Screening of crystals that contain oxygen for a target refractive index at 589 nm with excitons

A refractive index at 589 nm with excitons of 2.118, within 0.030, is the target for a search among 14 crystals that contain oxygen. The calculations use G0W0+BSE in VASP 6.6.1, one candidate after another. Before these calculations, the structures had been relaxed with r2SCAN.

Known values of the mean atomic mass for all candidates:

| candidate | structure | mean atomic mass (u) |
|---|---|---|
| Si3GeO8 | Cmmm | 23.7 |
| Ba2TiSnO6 | P4mm | 53.7 |
| Sr2ZrTiO6 | P4/mmm | 41.0 |
| LaAlO3 | R-3c | 42.8 |
| LiTaO3 | R3c | 47.2 |
| BaGaBO4 | Pnma | 40.3 |
| Sc2ZrPbO6 | R32 | 48.4 |
| MgO | P4_2/mnm | 20.2 |
| TiGe3O8 | P-4m2 | 32.8 |
| Ga2O3 | C2/m | 37.5 |
| Mg2Al3GaO8 | R-3m | 23.4 |
| ZnO | rock salt | 40.7 |
| TiZnO3 | R-3 | 32.2 |
| Ta3NbO10 | P1 | 56.8 |

For crystals that contain oxygen, earlier results link a higher mean atomic mass to a higher refractive index at 589 nm with excitons in most cases. The choice of the next candidate follows this trend. Starting with Ba2TiSnO6, the result is 2.150. This is too high, so the next candidate has a lower mean atomic mass: Sc2ZrPbO6, at 48.4 u. It gives 2.488. Against the rule of thumb, Sc2ZrPbO6 moved the result away from the target. The mean atomic mass alone does not decide the outcome. Since the value lies above the target, TiGe3O8 is chosen next for its lower mean atomic mass of 32.8 u. It yields 1.580. By a linear estimate, the target lies at a mean atomic mass of about 42.0 u. The next candidate is LaAlO3, nearest at 42.8 u, with a result of 2.117. This is the crystal that was looked for, and the search stops here.